Here the question was which of 10 crystals that contain sulfur reaches a Young's modulus of 33.9 GPa, to within 1.0 GPa. The candidates were done one after another with PET-OMat-S+D3(BJ) in UPET 0.3.1. Earlier calculations give the formation energy for every candidate, listed here:

| candidate | formation energy (eV/atom) |
|---|---|
| Hf2Se3S (P-3m1) | -1.43 |
| In6Te2Se3S (Cm) | -0.43 |
| HfSn2S6 (R-3) | -0.87 |
| Sn3SeS5 (P3m1) | -0.51 |
| PtSn2S6 (P-3m1) | -0.52 |
| Hg2SeS (Pmc2_1) | -0.17 |
| Hg3TeSeS (P3m1) | -0.12 |
| Zr2Hf3SeS9 (Cm) | -1.66 |
| W2MoSe3S3 (Cm) | -0.78 |
| ZrVSnS6 (P3m1) | -0.99 |

The choice is guided by earlier results for crystals that contain sulfur: in those, a higher formation energy mostly came with a lower Young's modulus.

The search begins with PtSn2S6. Its Young's modulus is 65.7 GPa. That is too high, so the next candidate should have a higher formation energy: Hg3TeSeS, with a formation energy of -0.12 eV/atom. It gives 33.8 GPa. This is close enough to the target of 33.9 GPa, so the search ends here, after two runs.